We want to find, among 12 films that contain germanium, one with a band gap of 0.7 eV (within 0.1 eV). Each candidate is calculated in turn using r2SCAN+D3(BJ) in the unnamed plane-wave code. The mean nearest-neighbour distance values below come from earlier calculations, one for each candidate.

```
candidate,crystal structure,film,mean nearest-neighbour distance (Å)
Zr2SiGe(100),Pmn2_1,11.5 Å,2.5962
ZnGeO3(10-11),R-3,12.4 Å,1.8405
SiGeSnN4(010),P2_1/m,7.8 Å,1.7695
SiGeO4(010),Cmmm,9.2 Å,1.7893
TaSiGe(001),–,"8 Å, Ge at the surface",2.6446
Ag2HgGeSe4(100),I-42m,8.8 Å,2.4451
Ga2SiGeO7(010),Cm,4.1 Å,1.7601
Zn2GeSnAs4(100),I-4,5.7 Å,2.4299
Ag2GeTeS2(010),Imm2,5.9 Å,2.3503
GeO2(10-11),P3_121,10.3 Å,1.7070
ThGeO4(100),I4_1/amd,10.9 Å,1.8468
MgGeN2(11-20),P3m1,8.1 Å,1.8492
```

Earlier results for films that contain germanium suggest that a larger mean nearest-neighbour distance usually goes with a smaller band gap, and we use that to guide the choice. I started with ZnGeO3(10-11), whose band gap comes out as 2.5 eV. Too high, so the next choice is Ag2GeTeS2(010), whose mean nearest-neighbour distance is larger at 2.3503 Å. The result is 0.7 eV. So this is the one, and the search ends after two runs.